Here the task is to find, among 14 crystals of two elements, a crystal whose electronic permittivity is 3.40, with a tolerance of 0.20. Each candidate is calculated separately with PBE, running Quantum ESPRESSO 7.5. For the structures I relied on a prior relaxation with PBEsol, a separate method from the one behind these numbers. Earlier calculations give me the minimum direct gap for each candidate, as follows.

| candidate | minimum direct gap (eV) |
|---|---|
| PbBr2 (rutile) | 2.675 |
| AlN (zinc blende) | 4.113 |
| TiO2 (P4_2/mnm) | 1.893 |
| CaF2 (fluorite) | 7.707 |
| Si3N4 (Fd-3m) | 3.444 |
| AgCl (rock salt) | 3.211 |
| BeF2 (P6_222) | 8.275 |
| AlN (rock salt) | 5.678 |
| SiO2 (P3_221) | 6.132 |
| BeF2 (fluorite) | 7.689 |
| PbF2 (fluorite) | 4.575 |
| BaF2 (fluorite) | 6.950 |
| SrF2 (fluorite) | 7.164 |
| BP (zinc blende) | 3.427 |

Earlier results for crystals of two elements show that those with a larger minimum direct gap mostly have a lower electronic permittivity. I use this to guide my choice.

My first choice is BP, with a result of 9.11. Too high, then. I move to BeF2 (P6_222), whose minimum direct gap is larger at 8.275 eV, and get 1.75. Drawing a straight line through the two latest points, I expect the target at a minimum direct gap of about 7.188 eV. I take SrF2, at 7.164 eV, the nearest one left, and obtain 2.25. A linear estimate from the last two runs gives a minimum direct gap of about 4.609 eV. The closest candidate still available is PbF2, at 4.575 eV, and it comes out at 3.33. That is within the tolerance, so this is the crystal I was looking for.